Goal: find the biaxial strain in the (110) plane at which SiC (zinc blende) has a band gap of 1.972 eV, within 0.010 eV. We use G0W0@PBEsol calculations in VASP 6.6.1. The structures used here come from an earlier relaxation with PBEsol. The data set covers 0, +1, +2 and +3 % and no other settings.

The search begins at 0 %, with a result of 2.233 eV. At the end setting of the first run, the value was too high. So the search can only move one way. +1 % comes next, with a result of 2.138 eV. A straight line through the last two runs reaches the target at about +2.7 %. The nearest available setting is +3 %. It gives 1.966 eV. The result is within the tolerance, so no further run is needed.